**Finding the share of Pt replaced by Pd at which Pt2SiGe (Pmn2_1) reaches the wanted lattice parameter a**

Goal: the share of Pt replaced by Pd at which the lattice parameter a of Pt2SiGe (Pmn2_1) reaches 3.466 Å, within 0.008 Å. Calculations with PET-OMat-S in UPET answer this. Runs are possible only at 0, 25, 50, 75 and 100 %.

The first result, at 0 %, is 3.625 Å.

Result of the first run: too high, at the end of the range of settings. The search therefore continues on the one remaining side, with 25 %, which gives 3.621 Å.

Right direction, too short a step. We continue to 50 % and get 3.615 Å.

The last step went the right way but not far enough, so the next run is at 75 %, further on. It gives 3.572 Å.

The last step moved toward the target without reaching it. At 100 %, further on, the result is 3.471 Å.

The target, 3.466 Å, is met within tolerance. Search complete.